# Reaching a set work function in SnTeSe (single layer) by changing the biaxial strain in its plane

The question is at which biaxial strain in its plane the work function of SnTeSe (single layer) reaches 5.73 eV, within 0.01 eV. We answer it with rev-vdW-DF2 calculations in Quantum ESPRESSO. The available runs are at 0, +1, +2 and +3 % only.

Starting from 0 %, we obtain 5.59 eV.

The first run used a setting at the end of the range. Its result was too low. Only settings on one side remain. The next run uses +2 %. It gives 5.73 eV.

That is inside the tolerance. No further runs are needed.